## Finding the biaxial strain in the (0001) plane that gives SiC5 (P3m1) a chosen mean nearest-neighbour distance

This entry seeks the biaxial strain in the (0001) plane at which SiC5 (P3m1) has a mean nearest-neighbour distance of 1.582 Å. A deviation of 0.001 Å is accepted. The runs use PBEsol in VASP. Each run must use one of the settings -1.5, -0.75, 0, +0.75 and +1.5 %.

Run one is at +1.5 %. It gives 1.591 Å. The value so far is too high. It is known that stretching a crystal usually moves its atoms apart. The next setting is chosen on the side this points to. That setting is 0 %. It gives 1.585 Å. By a linear estimate, the target lies near -0.75 %. The next run uses -0.75 %, which is nearest. It gives 1.582 Å. This is close enough to the target. No further runs are needed.